At which thickness of a film with (11-20) faces does the ionisation energy of Al2O3 (R3m) reach 6.707 eV, within 0.003 eV? We answer this with calculations using PBEsol in VASP. For this question, the set of allowed settings is fixed: 4.5, 6, 7.5 and 9.1 Å.

Run 1 is at 4.5 Å and gives 6.419 eV.
The result of the first run, made at the edge of the range of settings, was below the target. This leaves settings on one side only. Of these, 7.5 Å is run next, with the result 6.715 eV.
Since the target falls between the values at 4.5 Å and 7.5 Å, we try 6 Å, between these two settings. The result is 6.708 eV.
The value is close enough to the target of 6.707 eV, so no further run is needed.